The question is which biaxial strain in the (001) plane gives Al2Ir (P4/mmm) a mean nearest-neighbour distance of 2.5970 Å, within 0.0020 Å. Runs at several settings with MACE-MPA-0 in MACE 0.3.16 answer it. For reference, the available settings are 0, +1, +2 and +3 %, and no others.

A first run is made at 0 %. The result is 2.5522 Å. So far the result is too low, and stretching a crystal usually moves its atoms apart. The search therefore continues with +1 %, and the value becomes 2.5671 Å. A straight line through the last two runs reaches the target at about +3.0 %. The nearest available setting is +3 %, which gives 2.5982 Å. This falls within the tolerance, so the search is complete.